Which of the crystals of the CsCl type has the Fermi velocity we want

The task is to find, among 13 crystals of the CsCl type, a crystal with a Fermi velocity of 7.0 ×10⁵ m/s, to within 0.3 ×10⁵ m/s, calculating one candidate at a time with PBEsol in ABINIT. Before any of this, the structures had been relaxed with a different method, PBE. To guide the choice, this is the mean atomic mass of every candidate, already known:

```
candidate  mean atomic mass (u)
FeCo                      57.39
InAu                     155.89
AlCo                      42.96
TiCo                      53.40
RuMo                      98.51
InAg                     111.34
MnFe                      55.39
PbTe                     167.40
LuAu                     185.97
FePd                      81.13
HfCo                     118.71
LuHg                     187.78
TaNb                     136.93
```

Among earlier results for crystals of the CsCl type, those with a higher mean atomic mass mostly have a higher Fermi velocity, so that is what guides the choice here. The first candidate is FePd, with a Fermi velocity of 2.7 ×10⁵ m/s. The value is too low. The next choice is therefore PbTe, which has a higher mean atomic mass of 167.40 u, and its result is 6.1 ×10⁵ m/s. Since that is too low, LuAu, with a higher mean atomic mass of 185.97 u, is next. Result: 7.1 ×10⁵ m/s. With that result, close to 7.0 ×10⁵ m/s, this crystal is the one the search was looking for.